The task is to bring the band gap of CsPbF3 (cubic perovskite) to 3.742 eV, within 0.020 eV, by changing the biaxial strain in the (001) plane. Each run is an HSE06@PBE calculation in GPAW 26.7.0. Before these calculations, all structures had been relaxed with PBEsol. The available settings are -1.5, -0.75, 0, +0.75 and +1.5 %. Runs at any other setting are not possible.

At 0 %, the first run gives 3.654 eV. We are below the target. To find the direction, we also run at -1.5 %. This gives 3.431 eV. We draw a straight line through the last two results. It meets the target near +0.59 %. We run at +0.75 %, the closest setting, and get 3.697 eV. We moved the right way but not far enough. At +1.5 % we get 3.750 eV. The result at +1.5 %, 3.750 eV, lies within the tolerance. We stop after four runs. Between the runs, the exact value 3.742 eV lies at about +1.387 %.